This search looks for the share of Ge replaced by Si that brings the lattice parameter a of Zr3Ge3N8 (C2) to 9.6143 Å within 0.0200 Å. All runs use PET-OMat-S+D3(BJ) in UPET. Runs are possible only at the following settings: 0, 33.3, 66.7 and 100 %.

Starting at 100 %, the calculation gives 9.2896 Å. Too low at the extreme setting means the remaining settings are all on one side. The next run uses 33.3 % and returns 9.5331 Å. A straight line through the last two runs reaches the target at about 11 %. The nearest available setting is 0 %, which gives 9.6060 Å. Here the result falls within the tolerance around the target 9.6143 Å, and the search ends.